Finding the right biaxial strain in the (001) plane for a target effective electron mass of Sc2SiGeO7 (Cm)

Using PBEsol in the unnamed plane-wave code, we search for the biaxial strain in the (001) plane that gives Sc2SiGeO7 (Cm) an effective electron mass of 2.149 mₑ, within a tolerance of 0.010 mₑ. In this set of calculations, runs are possible at -0.8, 0, +0.8 and +1.6 % and nowhere in between.

We start at 0 % and get 2.210 mₑ. Too high so far. A second run at +1.6 %, to learn the direction, gives 2.118 mₑ. The last two runs, joined by a straight line, point to roughly +1.06 %. We take +0.8 %, the nearest option, which gives 2.148 mₑ. This lands close enough to 2.149 mₑ, and we stop.